Biaxial strain in the (0001) plane required for a target density of Sb (R-3m)

At which biaxial strain in the (0001) plane does the density of Sb (R-3m) reach 6.71 g/cm³, within 0.01 g/cm³? Calculations with PBEsol in VASP answer this. Calculations are available only at -2, -1, 0, +1 and +2 %.

First run: 0 %, with 6.78 g/cm³. The value so far is too high. Since stretching a crystal usually lowers its density, the next setting is +1 %, which gives 6.71 g/cm³. The target of 6.71 g/cm³ is met at +1 % with 6.71 g/cm³, after two runs.